This search targets a Drude plasma energy of 8.18 eV (within 0.01 eV) for Ga2Pt (antifluorite), varying the biaxial strain in the (110) plane. All runs use PBEsol in the unnamed plane-wave code. Runs can be performed at -2, -1, 0, +1 and +2 %, but not at any intermediate setting.

Our first run is at 0 % and gives 8.26 eV. This is too high, and one run does not show which way to go, so we try -1 %, which gives 8.30 eV.

A linear estimate from the last two results points to about +2.0 %, so we run at +2 % and obtain 8.18 eV. This matches the target of 8.18 eV within the tolerance, so the search ends.

The table below lists all runs described above, in the order in which they were made.

| strain (%) | Drude plasma energy (eV) |
|---|---|
| 0 | 8.26 |
| -1 | 8.30 |
| 2 | 8.18 |